The question was at which share of O replaced by S the volume per atom of Li4GeO4 (Cmcm) came to 19.35 Å³, within 0.50 Å³. This was answered by PBE calculations in ABINIT 10.8.3. We could run the calculations at 0, 12.5, 50, 75 and 100 %, and at no other settings.

The series began at 12.5 %, with a result of 10.91 Å³. Since the value was too low and one run gave no direction, the next run was placed at 0 %. Result: 9.85 Å³. The last step went the wrong way, so the next run was at 75 %, on the other side. It gave 16.56 Å³. The change went toward the target but did not reach it. A run further on, at 100 %, gave 19.06 Å³. The search ended here, since the result was inside the tolerance. Total: four runs.

Each run described above is listed here in the order it was done.

```
share replaced (%)  volume per atom (Å³)
12.5                               10.91
0                                   9.85
75                                 16.56
100                                19.06
```